Which of 16 crystals that contain germanium has a band gap of 2.9 eV, within 0.1 eV? The band gap was calculated for one candidate at a time with G0W0@LDA in ABINIT. Before these calculations, all structures were relaxed with PBEsol.

The following table gives the previously known mean atomic mass for every candidate.

| candidate | mean atomic mass (u) |
|---|---|
| HfNiGe (half-Heusler) | 103.3 |
| ZrGeO4 (P-4m2) | 38.0 |
| SiGe (P3m1) | 50.4 |
| SrAlGeH (P3m1) | 47.1 |
| HfGeO4 (P-4m2) | 52.5 |
| Ge2PbC3 (P3m1) | 64.7 |
| SiGe (zinc blende) | 50.4 |
| GeSnO4 (Cmmm) | 42.6 |
| TiNiGe (half-Heusler) | 59.7 |
| Si3Ge (P-4m2) | 39.2 |
| SrGaGeH (P3m1) | 57.7 |
| HfGeO4 (Cmmm) | 52.5 |
| TiGeO4 (Cmmm) | 30.7 |
| ZrGeO4 (Cmmm) | 38.0 |
| TiGeO3 (P4mm) | 33.7 |
| SiGeO4 (Cmmm) | 27.5 |

Among crystals that contain germanium, a higher mean atomic mass has in earlier results mostly gone together with a smaller band gap, and the search makes use of this.

The search begins with Ge2PbC3, which gives 1.3 eV.

As the result falls short of the target, the search moves to a lower mean atomic mass. The next candidate, GeSnO4 (42.6 u), yields 2.9 eV.

This is the crystal that was looked for, and the search concludes after two runs.